### Finding the pressure that gives Bi2Te2S (R3m) the minimum direct gap we want

Which pressure gives Bi2Te2S (R3m) a minimum direct gap of 0.439 eV, to within 0.006 eV? We find out by calculating with PBE+D3(BJ) in GPAW 26.7.0. Here the calculations cover 0, 1.5, 3 and 4.5 GPa and no other settings.

We begin with 0 GPa, which gives 0.567 eV. Starting at an end of the range, we get a value that is too high. That leaves one direction to search in. 1.5 GPa comes next and gives 0.490 eV. A straight line through our last two results says about 2.5 GPa. We pick 3 GPa, the setting nearest to it, and get 0.455 eV. The last step helps but doesn't reach the target, so we continue to 4.5 GPa. That gives 0.438 eV. This one lands close enough to 0.439 eV, inside the tolerance, and the search ends.